# Finding the biaxial strain in the (0001) plane that gives Li2TaNbO6 (R3) the wanted density

Our question is this: which biaxial strain in the (0001) plane brings the density of Li2TaNbO6 (R3) to 5.532 g/cm³, to within 0.010 g/cm³? To find out, we run calculations with SevenNet-l3i5 in SevenNet. For this question, the runs are limited to -1.5, -0.75, 0, +0.75 and +1.5 %. Other settings cannot be computed here.

The calculation at -1.5 % comes first and gives 5.600 g/cm³. Our result is too high, so we need to move the setting. We know that stretching a crystal usually lowers its density. That points us to 0 %, which gives 5.469 g/cm³. A straight line through the last two runs reaches the target at about -0.72 %. The nearest setting available is -0.75 %, and it gives 5.535 g/cm³. This result is within the tolerance, and we are done after three runs.